# A step-by-step search among single layers for a target ionisation energy

We have 13 single layers. We want one with an ionisation energy of 8.362 eV, give or take 0.100 eV. Each candidate is calculated separately with LDA in Quantum ESPRESSO 7.5. The structures used here were not relaxed with the same method. They were relaxed beforehand with PBE+D3(BJ). Here is a table of the band gap for all candidates. The values come from earlier calculations.

```
candidate  band gap (eV)
HfNCl              2.155
Sb2S2IBr           1.685
SnSe2              0.625
YScCl6             4.009
Sb2Te3             0.693
GaS                2.368
Ge2CO2             1.559
InTe               1.444
HfPtS4             0.739
HfSe2              0.456
ZrHf2S6            1.049
CdPb3O4            1.420
GaGeTe             0.783
```

We can use earlier results for single layers. In these, a larger band gap usually comes with a higher ionisation energy. So the band gap helps us choose. Let us begin with HfPtS4. Its ionisation energy is 6.188 eV. The value lies below the target. The next candidate should have a larger band gap. GaS has 2.368 eV, and it gives 6.499 eV. The target is higher than this. We move to a crystal with a larger band gap. That is YScCl6, at 4.009 eV. The result is 8.396 eV. Here we have found the crystal we were looking for. No more candidates need checking.